The aim is to find, among 10 crystals of two elements, one whose volume per atom is 15.80 Å³ within 0.40 Å³. Candidates are done one at a time, with SevenNet-0 in SevenNet.

The mean atomic mass of each candidate is already known:

| candidate | mean atomic mass (u) |
|---|---|
| MoN (P6_3mc) | 54.98 |
| Hf3Au4 (R-3) | 189.05 |
| PrHg2 (P6/mmm) | 180.70 |
| AlNi (Pmmn) | 42.84 |
| Zn3P2 (P4_2/nmc) | 51.62 |
| CoMo2 (fluorite) | 83.61 |
| CoAg3 (Cmmm) | 95.64 |
| CrCo5 (Amm2) | 57.78 |
| WSi2 (P6_222) | 80.00 |
| CoW (CsCl type) | 121.39 |

In crystals of two elements, mean atomic mass and volume per atom mostly rise together, according to earlier results. So a higher mean atomic mass points to a larger volume per atom. This guides the choice. First comes PrHg2, with a volume per atom of 26.45 Å³. That is too high. The next candidate has a lower mean atomic mass. It is CrCo5, at 57.78 u, and it gives 10.60 Å³. Joining the last two results with a straight line gives a target mean atomic mass of about 98.11 u. Next is CoAg3, the closest left at 95.64 u. It gives 16.20 Å³. Its value meets the target of 15.80 Å³. This is the crystal that was looked for.